The question was which of 13 crystals of two elements came to a band gap of 2.022 eV, within 0.300 eV. Candidates were calculated one after the other with HSE06@PBE in GPAW 26.7.0. Structures used here came from an earlier relaxation with r2SCAN+D3(BJ).

Before the runs, the mean atomic mass of all candidates was available, as follows.

| candidate | structure | mean atomic mass (u) |
|---|---|---|
| GaTe | P-6m2 | 98.7 |
| InTe | C2/m | 121.2 |
| SnSe2 | P6_3mc | 92.2 |
| H2O | I4_1/amd | 6.0 |
| SnSe2 | CdI2 type | 92.2 |
| RuO4 | C2/c | 33.0 |
| SnO | Pmn2_1 | 67.4 |
| BeCl2 | Ibam | 26.6 |
| P2O3 | Fd-3m | 22.0 |
| Bi2S3 | R-3m | 102.8 |
| TeBr | C2/m | 103.8 |
| PBr3 | P6_3 | 67.7 |
| InTe | P-6m2 | 121.2 |

Among crystals of two elements, a higher mean atomic mass had mostly gone with a smaller band gap in earlier results. The search was steered by this.

A first calculation on SnSe2 (P6_3mc) gave a band gap of 1.057 eV.

To bring the value up toward the target, a lower mean atomic mass was tried: SnO, at 67.4 u, which gave 2.077 eV.

That matched the target of 2.022 eV within the tolerance, and the search among crystals stopped here.